**Tuning the maximum atomic spin moment of MnFePt6 (P4/mmm) by share of Pt replaced by Ag**

Which share of Pt replaced by Ag gives MnFePt6 (P4/mmm) a maximum atomic spin moment of 3.85 μB within 0.01 μB? Calculations with PBEsol in SIESTA answer this. Runs are restricted to 0, 4.17, 8.33 and 16.67 %, with no intermediate settings possible.

The first run, at 8.33 %, gives 3.94 μB. This is too high, and one run does not show which way to go. A second run at 16.67 % gives 4.00 μB.

The change was in the wrong direction. A run at 4.17 %, on the opposite side, yields 3.89 μB. The last step helped but fell short. The run at 0 %, further along, gives 3.86 μB. The tolerance is met, and the search concludes.